### Finding the share of As replaced by P that gives AlAs (zinc blende) its target transverse speed of sound

This memo tracks a search: for AlAs (zinc blende), what share of As replaced by P brings the transverse speed of sound to 4.5 km/s within 0.1 km/s? Each run uses PBEsol in VASP. Keep in mind that the calculations can only be done at 0, 25, 50, 75 and 100 %.

First up is 0 %, giving 3.3 km/s.

The starting run used an end-of-range setting, and the result undershot. Only one side is left to try, so 50 % comes next, with a result of 3.7 km/s.

The step helped but did not reach the target, so the next run goes further, to 100 %. It comes out at 4.4 km/s.

That result is within the tolerance, which wraps up the search after three runs.